**Setting the density of CoNi2Si6 (Immm) by share of Si replaced by Ge**

The task is to determine the share of Si replaced by Ge that brings the density of CoNi2Si6 (Immm) to 6.1 g/cm³ within 0.1 g/cm³. All runs use MACE-MPA-0 in MACE 0.3.16. Runs are available only at the following settings: 0, 33.3, 50, 83.3 and 100 %.

Starting at 100 %, the calculation gives 7.2 g/cm³.

The first run used an end setting of the range and the result was too high. Only settings on one side remain. The next run uses 50 %, which gives 6.1 g/cm³. This is within tolerance of the target, and the search ends.